## How the biaxial strain in the (0001) plane can bring MgCO3 (R-3c) to a wanted in-plane stress

The aim of this part is to find the biaxial strain in the (0001) plane at which the in-plane stress of MgCO3 (R-3c) reaches 2.6 GPa, to within 0.3 GPa, using PBE+D4 calculations in CP2K. Only the settings -1, -0.5, +0.5 and +1 % were available for the runs.

At -1 %, the first calculation gives -2.8 GPa.

Physics gives a clear hint here: more stretching needs more tensile stress. With the value too low, the next setting to try was -0.5 %, and it produced -1.3 GPa.

According to a straight line through the last two points, the target lies at about +0.80 %. The nearest setting that can be used is +1 %, which gives 2.6 GPa.

As this falls within the allowed deviation from 2.6 GPa, the search stopped here, having taken three runs in total.